Screening crystals of space group P-4m2 that contain germanium for a target minimum optical phonon frequency

Which of 8 crystals of space group P-4m2 that contain germanium has a minimum optical phonon frequency within 2 cm⁻¹ of 84 cm⁻¹? Candidates are calculated one by one with LDA in SIESTA 5.4.2.

The volume per atom of each candidate is known from earlier calculations and is listed below.

| candidate | volume per atom (Å³) |
|---|---|
| SiGe3 | 21.865 |
| Si7Ge | 20.235 |
| Ge3C | 16.771 |
| Ge3Pb | 26.776 |
| LiAgGeN2 | 11.697 |
| GePbC2 | 14.745 |
| Ge3Sn | 25.498 |
| GeSnPb2 | 34.345 |

The candidates are crystals of space group P-4m2 that contain germanium. For such crystals of space group P-4m2 that contain germanium, earlier results link a larger volume per atom with a lower minimum optical phonon frequency in most cases. The choice relies on this link.

Ge3Pb is calculated first and gives 42 cm⁻¹.

To bring the value up, Ge3C is calculated next, with a smaller volume per atom of 16.771 Å³. It yields 97 cm⁻¹.

Joining the two most recent results by a straight line indicates a volume per atom of about 19.136 Å³. Among those left, Si7Ge (20.235 Å³) lies nearest and gives 98 cm⁻¹.

For Si7Ge, the result departs from the rule of thumb and moves away from the target. Factors besides volume per atom play a role here. The search proceeds. To bring the value down, SiGe3 is calculated next, with a larger volume per atom of 21.865 Å³. It yields 84 cm⁻¹.

This is within the tolerance. The search ends after four runs with this crystal.